Al2O3 (corundum): setting the energy above the undeformed crystal by means of isotropic strain

This section describes a search for the isotropic strain that brings the energy above the undeformed crystal of Al2O3 (corundum) to 12 meV/atom, within 2 meV/atom. All runs use PBEsol in the unnamed code. The set of admissible settings is restricted to +0.75, +1.5, +2.25 and +3 %.

At +0.75 %, the starting point, the calculation returns 3 meV/atom.

With the value too low, the relation that the energy rises as the crystal is deformed further determines the side on which to continue. The run at +1.5 % returns 13 meV/atom. The deviation from 12 meV/atom is within the tolerance. The search is therefore complete after two runs.